The task is to find which of 11 crystals that contain cadmium has a formation energy of −0.2326 eV/atom, within 0.0300 eV/atom. For this, the formation energy of one candidate after another is calculated with PBEsol, using GPAW.

For each candidate, the mean nearest-neighbour distance has been calculated before. The values are as follows.

| candidate | structure | mean nearest-neighbour distance (Å) |
|---|---|---|
| GaCd2AgS4 | I-42m | 2.38 |
| Cd2Pb2SeS3 | P3m1 | 2.64 |
| ZnCd2F6 | Immm | 2.21 |
| Cd4TeSe2S | Pmm2 | 2.62 |
| Zn3CdSe3S | R3m | 2.41 |
| Al3Cd5 | Amm2 | 2.81 |
| Ga2CdPbAs4 | I-42m | 2.53 |
| MgCd3Te2Se2 | Pm | 2.65 |
| Cd6As3P | R-3m | 2.67 |
| Li2InCd | Heusler | 2.85 |
| Cd6SbAs3 | R-3m | 2.74 |

Earlier results for crystals that contain cadmium show that those with a larger mean nearest-neighbour distance mostly have a higher formation energy. This is used to guide the choice of the next candidate.

A value of 0.1297 eV/atom is obtained for Al3Cd5, the first candidate.

The result lies above the target. For this reason Cd6As3P is taken next, as its mean nearest-neighbour distance is smaller (2.67 Å). A value of 0.1259 eV/atom is obtained.

A smaller mean nearest-neighbour distance should bring the value down, so Ga2CdPbAs4 is chosen, with 2.53 Å. Its result is −0.1028 eV/atom.

If a straight line is drawn through the last two results, the target is expected at a mean nearest-neighbour distance of about 2.45 Å. The closest candidate left is Zn3CdSe3S (2.41 Å), for which −0.6599 eV/atom is obtained.

Here a search is seen to end without a result. The guiding rule and the values obtained so far suggest that the wanted mean nearest-neighbour distance lies between 2.41 Å and 2.53 Å. However, no remaining candidate has a mean nearest-neighbour distance in this window, so no further run is made. The closest value, −0.1028 eV/atom, belongs to Ga2CdPbAs4.